A crystal with the wanted density among crystals that contain oxygen

We search 12 crystals that contain oxygen for one with a density of 4.2 g/cm³, give or take 0.1 g/cm³, running SevenNet-l3i5 in SevenNet for one candidate at a time.

Known beforehand for all candidates, the mean atomic mass is:

```
candidate	structure	mean atomic mass (u)
HfGeO4	F-43m	53
RbTeSeO6	Imma	43
Ba2Bi2O5	P2_1/c	86
Ca2Nb2O7	Cmc2_1	34
KZr2BiO6	P4/mmm	53
NbAlO4	P2_1	31
NaCdO2	R-3m	42
ZnGeO3	R3c	37
LuNbGe2O8	I-4m2	45
TaPb2SbO6	Fm-3m	81
LuAlIn2O6	R3	53
GdGaO3	R3c	55
```

Earlier results for crystals that contain oxygen show that those with a higher mean atomic mass mostly have a higher density. This guides the choice of candidates.

1. We begin the search at RbTeSeO6, which yields 4.9 g/cm³.
2. Too high. We pick Ca2Nb2O7 with a lower mean atomic mass of 34 u and obtain 4.2 g/cm³.

The result meets the target of 4.2 g/cm³, so this crystal is the answer.